The question is which biaxial strain in the (0001) plane gives FeBr3 (R-3) a strain normal to the plane of −1.2 %, within 0.1 %. Runs at several settings with rVV10 in the unnamed plane-wave code answer it. For reference, the available settings are -2.4, -1.2, +1.2 and +2.4 %, and no others.

At −1.2 %, the first calculation yields 0.6 %. A value that is too high calls for a change of setting, and a crystal that is stretched in a plane usually gets thinner across it. The next choice is +2.4 %, with a result of −1.2 %. That is close enough to the target of −1.2 %, and the search stops here.